We looked for a crystal with an elastic constant C44 of 41.17 GPa, within 2.00 GPa, among 14 crystals that contain lithium. Each candidate was calculated in turn with PET-OMAD-S in UPET 0.3.1.

The volume per atom of each candidate was known from earlier calculations and is listed in the following table.

| candidate | volume per atom (Å³) |
|---|---|
| NaLiHgTe2 (P-4m2) | 30.2 |
| LiGa3 (Cu3Au type) | 15.9 |
| Li2TaVSe6 (R3) | 20.3 |
| LiI (rock salt) | 25.7 |
| LiZnH2 (P4/mmm) | 9.0 |
| LiInSn (P6_3/mmc) | 23.0 |
| Li2PdSb (F-43m) | 15.6 |
| Li2AgAuSn2 (P-6m2) | 19.0 |
| LiMoS2 (R-3m) | 14.8 |
| Li4AsI (I4/mmm) | 21.9 |
| Li2Ge5 (P4/mbm) | 16.3 |
| Li2Cd5 (P4/mbm) | 19.9 |
| CaLi3GaTe4 (P-43m) | 29.2 |
| Li2TiWO6 (R3) | 9.9 |

For crystals that contain lithium, earlier work had found that the elastic constant C44 tended to be lower when the volume per atom was larger. This served as a guide in choosing candidates.

For NaLiHgTe2, the first candidate, the elastic constant C44 was 11.75 GPa.

The value lay below the target. The next candidate therefore had a smaller volume per atom: Li2TaVSe6, with 20.3 Å³, which gave 10.88 GPa.

The calculation for Li2TaVSe6 went against the rule of thumb and led away from the target. Evidently more than the volume per atom mattered. The search went on. As the value was below the target, Li2TiWO6 was calculated next, having a smaller volume per atom, 9.9 Å³. It gave 58.29 GPa.

A linear estimate from the last two results placed the target near a volume per atom of 13.7 Å³. The closest remaining candidate was LiMoS2, with 14.8 Å³, which gave 39.99 GPa.

This crystal matched the target, and the search was complete after four runs.